AlGa2P3 (Imm2): the shear strain between [001] and [100] for a given band gap

The question is which shear strain between [001] and [100] brings the band gap of AlGa2P3 (Imm2) to 2.47 eV within 0.02 eV. It is answered by runs with mBJ in VASP. The structures were relaxed with PBE before these calculations. The available settings are limited to 0, +2.25, +4.5 and +6.75 %.

The search starts at +4.5 %. The result is 2.19 eV. The result is too low, and one run cannot show the direction. So the next run is at +2.25 %, which gives 2.36 eV. A straight line through the last two runs reaches the target near +0.8 %. The nearest available setting is 0 %, which gives 2.48 eV. This is within the tolerance. The search ends.